One at a time, 10 crystals that contain nitrogen are calculated with PBEsol in GPAW until one reaches a refractive index at 589 nm of 3.90, within 0.05.

Earlier calculations provide these minimum direct gaps for the candidates:

| candidate | minimum direct gap (eV) |
|---|---|
| Mg3BN3 (P4/mmm) | 0.4 |
| Si5SnN8 (Pm) | 3.1 |
| CaMg2PN (P4/mmm) | 0.3 |
| Ge2PN3 (P2_1) | 1.4 |
| CuCSN (P6_3mc) | 2.3 |
| SiN2 (Pa-3) | 5.7 |
| Si2PN3 (P2_1) | 2.3 |
| ZnSiN2 (Pna2_1) | 3.6 |
| Al3B3SbP2N3 (P31m) | 0.5 |
| AlN (wurtzite) | 4.1 |

Earlier results for crystals that contain nitrogen show that a larger minimum direct gap mostly goes with a lower refractive index at 589 nm. This guides the choice. Candidate one is SiN2, at 2.41. Below the target. Next is Ge2PN3, whose minimum direct gap is smaller at 1.4 eV, giving 3.87. This is the crystal the search was looking for.